# Searching crystals that contain gallium for a target minimum optical phonon frequency

We look for a minimum optical phonon frequency of 109.36 cm⁻¹, within 6.00 cm⁻¹, among 14 crystals that contain gallium. Each candidate is calculated in turn with HSE06 in the unnamed code. The volume per atom of each candidate is known from earlier calculations:

```
candidate	volume per atom (Å³)
Ga2Cu2Se3S (C2)	21.3
Al4GaIr5 (P4/mmm)	13.4
Ti2GaMo (P4/mmm)	15.7
GaCu7 (Fm-3m)	12.3
GaNi5P (P4/mmm)	11.2
Zn2GaCuTe4 (I-42m)	28.3
GaIn3Sb2P2 (R3m)	28.7
V2Ga (I4/mmm)	13.6
GaAu5P (P4/mmm)	17.8
Ta2GaC (R3m)	14.1
LaAlGa (P-6m2)	24.6
GaIn4N5 (R-3m)	11.8
Zn2GaPN4 (I-4)	10.6
LaGa2 (I4_1/amd)	23.9
```

Earlier results for crystals that contain gallium show that those with a larger volume per atom mostly have a lower minimum optical phonon frequency. This guides the choice of the next candidate.

The search begins with GaAu5P, whose minimum optical phonon frequency is 28.79 cm⁻¹. The result is too low. We move to a crystal with a smaller volume per atom, Zn2GaPN4 (10.6 Å³), which gives 178.15 cm⁻¹. A straight line through the last two results puts the target at a volume per atom of about 13.9 Å³. Of the crystals left, Ta2GaC comes nearest, at 14.1 Å³, and gives 109.30 cm⁻¹. The result is within the tolerance. This is the crystal we were searching for.